Which of 11 crystals of three elements has a band gap of 2.871 eV, within 0.100 eV? We calculate the band gap for one candidate at a time, with r2SCANh in VASP. We take the structures as relaxed with HSE06.

For all candidates the mean atomic mass is known in advance. Here it is:

| candidate | structure | mean atomic mass (u) |
|---|---|---|
| CdAg2I4 | I-42m | 119.4 |
| AlAgSe2 | I-42d | 73.2 |
| GePb3Te4 | R3m | 150.6 |
| Sn2Bi2O7 | Fd-3m | 69.8 |
| ZrSiO4 | F-43m | 30.6 |
| AgSbS2 | Pnma | 73.4 |
| ScAuTe2 | R-3m | 124.3 |
| MgPbP2 | I-42d | 73.4 |
| Ru4Si3Ge | R3 | 70.1 |
| CdTiO3 | I4/mcm | 41.7 |
| Si3Sn3N8 | Pm | 39.5 |

Earlier results for crystals of three elements show that those with a higher mean atomic mass mostly have a smaller band gap. We use this to guide the choice.

GePb3Te4 goes first. It gives 1.406 eV.

We need a higher value, so we move to a lower mean atomic mass. CdAg2I4 has 119.4 u and gives 2.929 eV.

That matches the target of 2.871 eV, and we stop here after two runs.